The aim is to locate the biaxial strain in the (010) plane for which ZrWMo2N4 (P2/m) has a strain normal to the plane of 1.805 %, accurate to 0.200 %, and VASP calculations at the PBEsol level serve this purpose. It should be kept in mind that the available settings are limited to -2, -1, +1 and +2 %.

Starting at +1 %, one obtains -0.754 %.

The result so far was too low, and since a crystal that is stretched in a plane usually gets thinner across it, the next run used -2 %, which gave 1.829 %.

The result is therefore close enough to the target, and the search concluded after two runs.

Exactly 1.805 % would, by interpolation between the runs, be attained near -1.97 %.